For Li2O (antifluorite), we want the pressure that gives a lattice thermal conductivity at 300 K of 32 W/(m K) within 1 W/(m K). Calculations with PBEsol in Quantum ESPRESSO 7.5 settle this. Keep in mind that runs can be done only at 0, 3, 6 and 9 GPa.

Starting at 0 GPa, we get 20 W/(m K).

An extreme setting was used first, and the result was too low. The remaining candidates all lie on one side of it. Next is 6 GPa, with a result of 32 W/(m K).

This meets the target of 32 W/(m K) within the tolerance, so no further runs are needed. In total the search took two runs.